Among 9 crystals of space group I4/mmm, I searched for the one whose maximum zone-centre phonon frequency without LO shift is 625.58 cm⁻¹, with a tolerance of 20.00 cm⁻¹. I calculated the maximum zone-centre phonon frequency without LO shift for each candidate in turn using PET-OMAD-S in UPET.

The table below lists the volume per atom of each candidate, taken from earlier calculations.

```
candidate   volume per atom (Å³)
Pb3Te2Se                   31.86
Pb5SeS4                    26.29
HfTa2Nb2N5                 10.69
Zn3Te2Se                   21.40
SrLi2Ta2S7                 19.73
Al3W2                      15.30
NbGa3                      15.46
HfTa3C4                    11.20
Au3BrCl2                   21.04
```

For crystals of space group I4/mmm, earlier results suggest that the maximum zone-centre phonon frequency without LO shift is mostly lower when the volume per atom is larger. I used this rule to pick candidates.

1. I started with Au3BrCl2, which gave 177.50 cm⁻¹.
2. To bring the result up, I went to HfTa2Nb2N5, which has a smaller volume per atom (10.69 Å³). Its result was 632.26 cm⁻¹.

That meets the target of 625.58 cm⁻¹ within the tolerance, so this is the crystal I wanted, found after two runs.